Task: find the pressure that gives ZnSiAs2 (I-42d) a lattice parameter c of 10.956 Å, within 0.007 Å. The answer comes from SevenNet-0 calculations done in SevenNet 0.13.0. Runs can only be done at 0, 0.5, 1, 1.5 and 2 GPa.

The first setting is 0 GPa, and it gives 11.066 Å. So far the result is too high. It is known that pressure usually shortens the lattice parameters. This points to 0.5 GPa as the next setting, which gives 11.030 Å. By a linear estimate from the last two runs, the target lies at about 1.53 GPa. The next run uses the nearest setting, 1.5 GPa, and gives 10.958 Å. This result is close enough to the target, so no further run is needed.